A search among crystals of three elements for a chosen longitudinal speed of sound

Which of 12 crystals of three elements has a longitudinal speed of sound of 1.7 km/s, within 0.2 km/s? To find out, I calculated the longitudinal speed of sound of the candidates one at a time with PBE in Quantum ESPRESSO. The following table gives the volume per atom of the candidates, taken from earlier calculations.

```
candidate,structure,volume per atom (Å³)
YTi3N4,Pm-3m,10.90
Na2HF,P4/mmm,13.55
LiAgO,P4/mmm,12.36
NaMnF3,cubic perovskite,14.73
ScH2F,P4/mmm,15.38
RbKH2,P4/mmm,25.49
Zn2TeSe,P3m1,26.50
K2ReI6,Fm-3m,42.38
LiScO2,P-6m2,11.53
Ge2N2O,Cmc2_1,14.29
AlGaO3,R32,9.43
Cs2GeF6,Fm-3m,21.62
```

To choose the next candidate, I relied on earlier results for crystals of three elements: those with a larger volume per atom mostly show a lower longitudinal speed of sound. The first candidate was LiScO2, for which the longitudinal speed of sound came out as 8.3 km/s. Since this exceeds the target, I turned to a crystal with a larger volume per atom, namely Zn2TeSe (26.50 Å³), and obtained 3.9 km/s. That is too high, so I took a crystal with a larger volume per atom next: K2ReI6, with a volume per atom of 42.38 Å³. It gave 1.8 km/s. That result identifies the crystal I was looking for, and no further candidates were examined.